### Crystals of space group P3m1: search by effective electron mass

Which of the 10 crystals of space group P3m1 has an effective electron mass of 0.211 mₑ, to within 0.030 mₑ? Calculations with PBE in VASP 6.6.1 answer this, taking one candidate at a time.

Earlier calculations give the following values of minimum direct gap for the candidates.

```
candidate,minimum direct gap (eV)
Al3Ga2BP6,0.609
Al5InN6,1.382
La3Sc2InN6,0.619
SrLiLaZr3O9,3.449
Mg5PbSe6,1.910
CuBiO2,0.942
GaBP2,0.956
Pb4Te3Se,1.017
Al5GaSb6,0.574
Al2InB3N6,0.688
```

Earlier results for crystals of space group P3m1 show that those with a larger minimum direct gap mostly have a larger effective electron mass. This guides the choice of the next candidate.

Starting with GaBP2, the calculated effective electron mass is 0.322 mₑ.

Too high. Next: Al2InB3N6, with a smaller minimum direct gap (0.688 eV). Result: 0.817 mₑ.

For Al2InB3N6 the value departs from the target against the expected trend. Factors other than the minimum direct gap evidently contribute, and the search proceeds. Since the value lies above the target, Al5GaSb6 is chosen for its smaller minimum direct gap of 0.574 eV. It yields 0.060 mₑ.

Since the value lies below the target, La3Sc2InN6 is chosen for its larger minimum direct gap of 0.619 eV. It yields 0.565 mₑ.

Since the value lies above the target, Al3Ga2BP6 is chosen for its smaller minimum direct gap of 0.609 eV. It yields 0.198 mₑ.

The tolerance is met, and this crystal is the one looked for. The search took five runs.